Using rev-vdW-DF2 in VASP, I looked for the biaxial strain in the (001) plane at which the mean nearest-neighbour distance of Mo4Te5Se3 (Pm) equals 2.618 Å to within 0.001 Å. I could only run the calculations at -3, -2, -1 and 0 %, so the answer has to come from those settings.

I began with 0 %, which gives 2.624 Å. So far the value was too high. It is well established that stretching a crystal usually moves its atoms apart, so the next setting to try was −1 %, and it gave 2.618 Å. That is close enough to the target of 2.618 Å, so the search ends after two runs.